## Screening crystals that contain titanium for a chosen effective electron mass

I looked for a crystal among 11 crystals that contain titanium whose effective electron mass is 0.295 mₑ to within 0.060 mₑ, computing one at a time with TPSS in VASP 6.6.1. Each candidate's band gap, from earlier calculations:

| candidate | band gap (eV) |
|---|---|
| Ca2TiPbO6 (P4/mmm) | 0.59 |
| HfTiGe2O6 (Fm-3m) | 1.77 |
| KLaTi2O6 (Amm2) | 1.89 |
| Zr2HfTiO8 (P1) | 2.85 |
| BaSrZrTiO6 (Pmm2) | 2.49 |
| Mg2HfTiO6 (Fm-3m) | 1.23 |
| Sr3Ti2SnO9 (P4/mmm) | 1.94 |
| Sr2TiPbO6 (P4/mmm) | 0.53 |
| Y4HfTi2SnO14 (C2/m) | 3.09 |
| BaSrHfTiO6 (F-43m) | 2.55 |
| SrCaZrTiO6 (F-43m) | 2.53 |

Among crystals that contain titanium, those with a larger band gap have mostly had a larger effective electron mass in earlier results. That guides which candidate to try. First up: Sr3Ti2SnO9, giving 0.636 mₑ. Too high. A smaller band gap should help, so HfTiGe2O6 (1.77 eV) comes next and yields 0.274 mₑ. So this one matches 0.295 mₑ, and the search ends here.